Which of 10 crystals that contain oxygen has a band gap of 4.21 eV, to within 0.10 eV? We calculate the band gap with MS0 in VASP, one candidate at a time. Before these calculations, the structures were relaxed with a different method, HSE06.

Before any calculation, we already know the mean atomic mass of each candidate, as listed below.

| candidate | structure | mean atomic mass (u) |
|---|---|---|
| AlWO4 | C2/m | 45.8 |
| K2Ge2Pb2O7 | P-3 | 57.7 |
| SiO2 | I-42d | 20.0 |
| ScHfTaO6 | P4_2nm | 55.6 |
| Li8ZrSnO8 | Amm2 | 21.9 |
| Ba2LaRuO6 | P-1 | 61.1 |
| Li8SiSnO8 | Amm2 | 18.4 |
| Li8SnPbO8 | Amm2 | 28.3 |
| ZrGe2O6 | P-31m | 36.9 |
| GeO2 | I-42d | 34.9 |

Among crystals that contain oxygen, a higher mean atomic mass has mostly gone together with a smaller band gap in earlier results, and this guides our choice.

The first candidate is GeO2, and its band gap comes out as 4.42 eV.

The result is above the target. We therefore try AlWO4, with a higher mean atomic mass of 45.8 u, and obtain 1.28 eV.

A linear estimate from the last two results points to a mean atomic mass of about 35.6 u. Of those left, ZrGe2O6 is nearest at 36.9 u. It gives 4.18 eV.

This value is within the tolerance, so this crystal is the one we wanted.